### Which of the crystals that contain titanium reaches a wanted lattice thermal conductivity at 300 K

Among 9 crystals that contain titanium, I search for a lattice thermal conductivity at 300 K of 10.71 W/(m K) within 0.30 W/(m K), using PBEsol in the unnamed code for one candidate after another.

The table gives the Debye temperature of each candidate, taken from earlier calculations.

| candidate | structure | elastic Debye temperature (K) |
|---|---|---|
| TiO2 | Pbcn | 692.8 |
| MgTiO3 | R3c | 708.6 |
| HfTiO4 | Pmc2_1 | 295.1 |
| CaTi2PbO6 | Pmm2 | 371.4 |
| Ba3TiSn2O9 | P-3m1 | 530.6 |
| SrTi2PbO6 | Pmm2 | 472.2 |
| TiO2 | P2_1/c | 734.5 |
| ZrTiO4 | Pmc2_1 | 341.7 |
| Ba3Zr2TiO9 | P-3m1 | 554.2 |

In earlier results for crystals that contain titanium, the lattice thermal conductivity at 300 K mostly rises with the Debye temperature, so a higher Debye temperature points to a higher lattice thermal conductivity at 300 K. I picked candidates on that basis. For CaTi2PbO6, the first candidate, I get 3.25 W/(m K). The last result falls short, so I turn to TiO2 (P2_1/c), whose Debye temperature of 734.5 K is higher. This gives 10.61 W/(m K). This is the crystal I was looking for.